Finding the strain along [001] under uniaxial stress that gives Ga3In3Sb5P (Pm) a chosen volume per atom

Our question concerns Ga3In3Sb5P (Pm): which strain along [001] under uniaxial stress yields a volume per atom of 30.63 Å³ within 0.02 Å³? We proceed by running r2SCAN calculations in VASP. Calculations are available only at 0, +0.8, +1.6 and +2.4 %, so the answer has to be one of these settings.

The search opens with a run at +2.4 %, which gives 30.79 Å³. The value so far is too high. Since stretching a crystal usually gives it more volume, the next setting to try is +1.6 %, which gives 30.63 Å³. This lies within the tolerance, so 30.63 Å³ counts as reached after two runs in total.